## Substitution energy across rhodium-doped crystals: locating a wanted value

Which of 10 rhodium-doped crystals has a substitution energy of 5.9 eV, within 0.4 eV? We answer this by calculating the substitution energy with r2SCAN in VASP, one candidate after the other. The table below lists the distance to the site's neighbours of every candidate, as known from earlier calculations.

\begin{tabular}{lrrr}
\hline
candidate & crystal structure & defect & mean distance to neighbours (Å) \\
\hline
CoSi2 & fluorite & Rh-doped, cell of 24 atoms & 2.333 \\
SiC & P6\_3mc & Rh-doped, cell of 32 atoms & 2.008 \\
ZrO2 & P2\_1/c & Rh-doped, cell of 24 atoms & 2.160 \\
Si2N2O & Cmc2\_1 & Rh-doped, cell of 30 atoms & 1.936 \\
FeCo2Si & Heusler & Rh-doped, cell of 32 atoms & 2.488 \\
Cu2ZnSnS4 & I-4 & Rh-doped, cell of 32 atoms & 2.297 \\
TiN & rock salt & Rh-doped, cell of 32 atoms & 2.162 \\
HfO2 & P4\_2/nmc & Rh-doped, cell of 24 atoms & 1.987 \\
ZnO & wurtzite & Rh-doped, cell of 36 atoms & 2.136 \\
ZnS & P6\_3mc & Rh-doped, cell of 36 atoms & 2.380 \\
\hline
\end{tabular}

To choose the next candidate, the workflow relies on earlier results for rhodium-doped crystals: in these, a larger distance to the site's neighbours mostly comes with a lower substitution energy.

We start with Rh-doped FeCo2Si, which gives 0.0 eV. That is too low, so the next candidate has a smaller distance to the site's neighbours: Rh-doped TiN, with 2.162 Å. It gives 5.9 eV. Its result is within the tolerance, so the search stops here with this crystal as the answer.